Among 12 crystals that contain indium, I looked for one with a band gap of 1.371 eV (within 0.060 eV), calculating the candidates one after another with PBE in GPAW 26.7.0. These calculations start from structures that had already been relaxed with PBEsol. The table below gives the mean atomic mass of each candidate, which is already available.

```
candidate     structure  mean atomic mass (u)
AlGaIn4P6            Cm                 61.82
Lu2GaInSe6        P-6m2                100.83
InBi          NiAs type                161.90
MgGa2In2CdO8         Pm                 45.27
AlIn2Sb2As         P3m1                 95.84
LaIn2BiO6         P-3m1                 67.35
AlIn2P3           I-4m2                 58.26
Al2InAsP2          Imm2                 50.94
GaIn3Sb3As         Aem2                106.80
In2NiAu            P2/m                121.33
AlInAsP              Cc                 61.92
In2Si2O7           C2/m                 36.16
```

The choice of candidates is guided by earlier results for crystals that contain indium, in which a higher mean atomic mass has mostly gone together with a smaller band gap.

First up is Lu2GaInSe6, with a result of 0.000 eV.

The result is too low, so a crystal whose mean atomic mass is lower comes next. That is Al2InAsP2 (50.94 u), which gives 1.247 eV.

A straight line through the last two results puts the target at a mean atomic mass of about 45.98 u. Of the remaining candidates, MgGa2In2CdO8 comes closest at 45.27 u, and it gives 1.326 eV.

This crystal fits the requirement, so no further candidates need to be checked.